We search for the pressure at which the density of KGeAsCl2 (P-6m2) reaches 3.11 g/cm³ within 0.02 g/cm³, using PBE calculations in CP2K 2026.2. The available settings are limited to 0, 1.5, 3 and 4.5 GPa.

We start at 0 GPa and obtain 2.82 g/cm³.
So far the result is too low. From physics, pressure raises the density. This points to 1.5 GPa, and the run gives 2.98 g/cm³.
A linear estimate from the last two runs places the target near 2.7 GPa. We run the closest available setting, 3 GPa, and obtain 3.11 g/cm³.
This value is within the tolerance, which ends the search.